Target minimum direct gap of LiHO (P4/nmm) and the corresponding number of layers

The question is at which number of layers the minimum direct gap of LiHO (P4/nmm) comes to 5.508 eV, within 0.005 eV. It was answered by calculations with HSE06@PBE using GPAW. The geometries were taken from an earlier relaxation with r2SCAN+D3(BJ). Results can be obtained at 1, 2, 3 and 4 layers, and at no other settings.

The calculation at 3 layers, the first of the series, gave 5.528 eV.

As the value was too high and the direction of change was not yet known, a second run was made at 4 layers. It gave 5.509 eV. This result is within the tolerance, so the search was concluded.